# Finding the biaxial strain in the (001) plane that gives Sn3Pb5Se8 (P2/m) a chosen volume per atom

At which biaxial strain in the (001) plane does the volume per atom of Sn3Pb5Se8 (P2/m) reach 28.0 Å³, to within 0.1 Å³? Calculations with PBEsol in VASP answer this. Runs are possible only at -2, -1, 0, +1 and +2 %.

The first run, at 0 %, gives 27.6 Å³.

The value so far is too low. Since stretching a crystal usually gives it more volume, the next setting is +2 %, on the side this points to. It gives 28.3 Å³.

A straight line through the two latest points meets the target at roughly +1.1 %. Next is +1 %, the nearest available, giving 28.0 Å³.

The result is within the tolerance. The search is complete after three runs.

Each run is listed below in the order it was done.

```
strain (%),volume per atom (Å³)
0,27.6
2,28.3
1,28.0
```